### Selection of a crystal from crystals of space group I4/mcm that contain tellurium for a set band gap

To identify which of 8 crystals of space group I4/mcm that contain tellurium had a band gap of 0.4 eV within 0.1 eV, the candidates were calculated individually with PBE in VASP.

For each candidate, the mean nearest-neighbour distance obtained in earlier calculations is listed in the table that follows.

```
candidate  mean nearest-neighbour distance (Å)
RbInTe2                                  3.089
GaAuTe2                                  2.857
NaInTe2                                  3.035
InAuTe2                                  3.005
LiInTe2                                  3.004
KInTe2                                   3.077
GaTe                                     2.853
CdPbTe2                                  3.050
```

For crystals of space group I4/mcm that contain tellurium, previous results indicated that the mean nearest-neighbour distance and the band gap mostly rose together, those with a larger mean nearest-neighbour distance having a larger band gap. This informed the selection.

The first candidate was GaTe, whose band gap came out as 0.0 eV. The value lay below the target, so the search moved to a larger mean nearest-neighbour distance. For LiInTe2, with 3.004 Å, the calculation gave 0.4 eV. With this result the search was complete, as the crystal met the target.